## Looking through crystals that contain silicon for the right minimum direct gap

Which of these 12 crystals that contain silicon has a minimum direct gap of 2.390 eV, within 0.200 eV? I calculated the minimum direct gap one candidate at a time with PBEsol in GPAW. The crystal structures were relaxed with PBE beforehand. Known mean atomic mass for all candidates:

| candidate | mean atomic mass (u) |
|---|---|
| ZrHfSiO6 (P3m1) | 43.75 |
| Si3N4 (P31c) | 20.04 |
| TiSiO4 (R-3m) | 23.32 |
| SnSiO4 (P-42_1m) | 35.13 |
| ZrSiO4 (P6_3mc) | 30.55 |
| HfSi2PbO8 (I-4m2) | 47.49 |
| Lu2Si2O7 (C2/m) | 47.10 |
| Si2N2O (Cmc2_1) | 20.04 |
| HfSi2O6 (C222) | 36.74 |
| ScAlSi2O7 (C2) | 21.83 |
| Si3Sn (R3) | 50.74 |
| HfSi5N8 (Pm) | 30.78 |

Guide for the choice: in earlier results for crystals that contain silicon, those with a higher mean atomic mass mostly have a smaller minimum direct gap.

1. First candidate: TiSiO4. Its minimum direct gap comes out at 3.235 eV.
2. Too high. Going to a higher mean atomic mass, I picked ZrSiO4 (30.55 u), which gives 5.006 eV.
3. Against the rule of thumb, ZrSiO4 moved away from the target. Mean atomic mass is a guide, not the whole story. A higher mean atomic mass should lower the result. Candidate HfSi2PbO8 (47.49 u) gives 1.121 eV.
4. The last two results, joined by a straight line, point to a mean atomic mass of about 41.96 u. Among the candidates left, ZrHfSiO6 is nearest, with 43.75 u, and gives 2.366 eV.

This crystal fits the target of 2.390 eV. The search ends here.